Screening of crystals that contain tellurium for a target minimum direct gap

We searched 13 crystals that contain tellurium for a crystal whose minimum direct gap equals 2.69 eV to within 0.10 eV, calculating one candidate at a time with PBE in the unnamed plane-wave code.

Values of the volume per atom from earlier calculations are given for all candidates in the table that follows.

| candidate | structure | volume per atom (Å³) |
|---|---|---|
| TeO2 | P2_12_12_1 | 15.9 |
| PbTe | zinc blende | 49.3 |
| Ge2Sb2Te5 | P-3m1 | 31.3 |
| CdTe | zinc blende | 36.2 |
| ZnTe | zinc blende | 29.5 |
| BeTe | zinc blende | 22.7 |
| MgTe | zinc blende | 34.5 |
| BaTe | rock salt | 44.1 |
| PbTe | rock salt | 35.4 |
| SnTeO3 | R3c | 17.5 |
| TeO2 | P4_12_12 | 15.9 |
| SrTe | rock salt | 37.9 |
| TeO2 | fluorite | 13.0 |

Earlier results for crystals that contain tellurium had shown a tendency for those with a larger volume per atom to have a smaller minimum direct gap, and the search made use of this. The first candidate was ZnTe, for which the minimum direct gap came out as 1.07 eV. As the last result was too low, the search moved to a smaller volume per atom and took TeO2 (P2_12_12_1) (15.9 Å³), giving 2.96 eV. A straight line through the last two results placed the target at a volume per atom of about 17.8 Å³. Of the remaining candidates, SnTeO3 came closest (17.5 Å³) and gave 2.63 eV. This crystal met the requirement, and the search ended after three runs.